The question addressed here is which pressure gives SiGePbC (P3m1) a lattice parameter c of 21.3976 Å, to within 0.0300 Å. Runs are carried out with rev-vdW-DF2 in Quantum ESPRESSO. Calculations can be run only at the following settings: 0, 1.5, 3 and 6 GPa.

The search begins at 0 GPa, where the value is 21.8079 Å. The value so far is too high. Since pressure usually shortens the lattice parameters, the next setting lies on the side this indicates, and 3 GPa gives 21.4074 Å. That lies within tolerance of the target of 21.3976 Å, and the search stops after two runs.